Crystals of space group I4/mmm: search by transverse speed of sound

Among 13 crystals of space group I4/mmm, one with a transverse speed of sound of 1.96 km/s (tolerance 0.10 km/s) is wanted. Candidates are calculated singly with PET-OMat-S in UPET 0.3.1.

The candidates and their known mean atomic masses are listed here.

```
candidate     mean atomic mass (u)
CuPdSn                          96
Al2GaN3                         28
Co2NiCu11Pt2                    79
Y2GaN3                          48
Ba2HfSe2S2                      96
Cu2Ir                          106
K5Sr2Bi3                       100
YAl8Co4                         42
BaLi2Se2                        62
Hf2Nb2VN5                       66
Ti4CN2                          33
AlCu3Pt4                       125
Co4Pd                           68
```

For crystals of space group I4/mmm, earlier results link a higher mean atomic mass to a lower transverse speed of sound in most cases. This trend guides which candidate is tried next.

First, Al2GaN3 is calculated, giving a transverse speed of sound of 5.74 km/s. Since the value is too high, we choose Cu2Ir, whose mean atomic mass is higher at 106 u. The result is 2.22 km/s. Above the target, so the search turns to a higher mean atomic mass. AlCu3Pt4, at 125 u, yields 2.04 km/s. It is the crystal that was looked for, found after three runs.